### Looking for a target minimum direct gap among crystals of two elements

Here's the question. We have 14 crystals of two elements. Which one has a minimum direct gap of 4.14 eV, within 0.20 eV? We calculate the minimum direct gap with r2SCAN in GPAW, one candidate at a time.

Earlier calculations gave the formation energy for every candidate. The table lists them.

| candidate | structure | formation energy (eV/atom) |
|---|---|---|
| CdAs2 | I4_122 | -0.153 |
| Si5Ge3 | P-43m | 0.018 |
| Ba2Si | antifluorite | -0.401 |
| BaBr2 | Pnma | -2.664 |
| SbF3 | Fm-3m | -2.016 |
| SiSn | wurtzite | 0.154 |
| Si9Sn | I-4 | 0.043 |
| In4Br7 | R-3m | -1.009 |
| BiF3 | Fm-3m | -2.367 |
| Ga4Br7 | R-3m | -0.870 |
| CdP2 | Pna2_1 | -0.202 |
| Cu2O | Pn-3m | -0.455 |
| ZnS | P6_3mc | -1.008 |
| CaF2 | P4/mmm | -3.980 |

Here is a useful trend. Among crystals of two elements, when the formation energy is higher, the minimum direct gap is mostly smaller. Earlier results show this. We follow it. The first run is Si9Sn, and it gives 1.43 eV. That's below the target. We go for a lower formation energy: BiF3, with -2.367 eV/atom. Result: 4.89 eV. Put a straight line through the last two results. It puts the target at a formation energy of about -1.845 eV/atom. Of those left, SbF3 comes closest, at -2.016 eV/atom. It gives 4.07 eV. So this is the crystal we were looking for.